Calculations with MACE-MPA-0+D3(BJ) in MACE are performed on one candidate at a time to find which of 12 crystals of space group R-3 has a Young's modulus of 207.5 GPa, within 8.0 GPa.

For each candidate, the formation energy obtained in earlier calculations is given in the table below.

\begin{tabular}{lr}
\hline
candidate & formation energy (eV/atom) \\
\hline
La2ScAlO6 & -3.67 \\
CaZrO3 & -3.48 \\
Li2ReCl6 & -1.37 \\
LaTaSn2O6 & -2.51 \\
MgAsSe3 & -0.53 \\
La2AlGaO6 & -3.26 \\
YAlO3 & -3.41 \\
Li2NbBiO6 & -2.03 \\
Ca2ScBiO6 & -2.68 \\
AlInO3 & -2.48 \\
AlGaBi2O6 & -2.02 \\
ScAlO3 & -3.46 \\
\hline
\end{tabular}

The choice of candidates was guided by earlier results for crystals of space group R-3, according to which those with a higher formation energy mostly show a lower Young's modulus. Calculation of Li2NbBiO6 as the first candidate yields 175.6 GPa. The value is too low, and LaTaSn2O6, having a lower formation energy of -2.51 eV/atom, is therefore examined. It gives 44.5 GPa. The result for LaTaSn2O6 moved away from the target, contrary to the rule of thumb, so the formation energy alone does not decide the outcome. The search is nevertheless continued. To raise the result, a crystal with a lower formation energy is selected: La2ScAlO6 (-3.67 eV/atom). Its calculation yields 207.9 GPa. The target of 207.5 GPa is reached within the tolerance, and the search was completed after three runs with this crystal.